**Search among crystals that contain iron by Debye temperature**

Sought is the one among 13 crystals that contain iron whose Debye temperature equals 374 K within 10 K. Each candidate is calculated in turn with PET-OMat-S using UPET.

Already available for all candidates is the mean atomic mass, listed here.

| candidate | structure | mean atomic mass (u) |
|---|---|---|
| Mn3Fe8Co | R32 | 56 |
| MnFe2Co | Imm2 | 56 |
| MnFe7CoNi5 | P4mm | 57 |
| FeNi2 | I4/mmm | 58 |
| Fe2Ni5Pt | Pmm2 | 75 |
| CrFe3O6 | R3 | 32 |
| FeAs4 | C2/c | 71 |
| FePtB2 | Pmc2_1 | 68 |
| CaFe2AsP | I4mm | 52 |
| CrFeTe2 | Imm2 | 91 |
| FeNi3PdPt3 | P-4m2 | 115 |
| Fe3Ag | Cu3Au type | 69 |
| In5Fe6Pb | Immm | 93 |

In earlier results for crystals that contain iron, those with a higher mean atomic mass were mostly the ones with a lower Debye temperature. This is used to pick the next candidate.

The first candidate is MnFe2Co, with a Debye temperature of 573 K. This is too high, so a crystal with a higher mean atomic mass comes next: CrFeTe2, whose mean atomic mass is 91 u. It gives 242 K. The last two results, joined by a straight line, point to a mean atomic mass of about 77 u. Taking Fe2Ni5Pt (75 u), the closest remaining, gives 430 K. For a target of 374 K, the expected mean atomic mass range is 75 u to 91 u, given the results so far and the rule that steered the search. Among the candidates not yet tried, none lies in it. The closest computed value is 430 K, belonging to Fe2Ni5Pt.